At which biaxial strain in the (0001) plane does the Fermi velocity of FePd (NiAs type) reach 4.090 ×10⁵ m/s, within 0.050 ×10⁵ m/s? This is determined by calculations with PBEsol in VASP. No settings other than -2, -1, 0, +1 and +2 % were considered in the calculations.

The search is started at 0 %, where 3.778 ×10⁵ m/s is obtained. The result lies below the target. To find the direction, a second run is performed at +2 %, which yields 3.481 ×10⁵ m/s.

The target is estimated at about -2.1 % by a straight line through the two latest runs. The nearest setting that can be used is -2 %, and it gives 4.211 ×10⁵ m/s. The last two runs, joined by a straight line, place the target at about -1.3 %. At -1 %, the nearest setting available, 3.978 ×10⁵ m/s is obtained. Although 4.090 ×10⁵ m/s is bracketed by the results for -2 % and -1 %, which are neighbouring settings, neither result is close enough to it. No finer setting is available. The best result is 3.978 ×10⁵ m/s, for -1 %, and linear interpolation puts the target at about -1.5 %.